For Al2GaSb3 (P3m1), the biaxial strain in the (10-10) plane is sought at which the band gap comes to 1.031 eV within 0.010 eV. The runs use HSE03 in the unnamed plane-wave code. Before these calculations, the structures had been relaxed with PBEsol. Calculations are available only at the following settings: 0, +0.8, +1.6 and +2.4 %.

The first run, at 0 %, gives 1.100 eV. Because the first setting lay at the limit of the range and the value came out too high, only one side is left to search. The run at +1.6 % gives 0.934 eV. The last two runs, joined by a straight line, meet the target at about +0.67 %. The run at +0.8 %, the nearest available, gives 1.028 eV. The target of 1.031 eV is thus met within the tolerance, and the search stops here.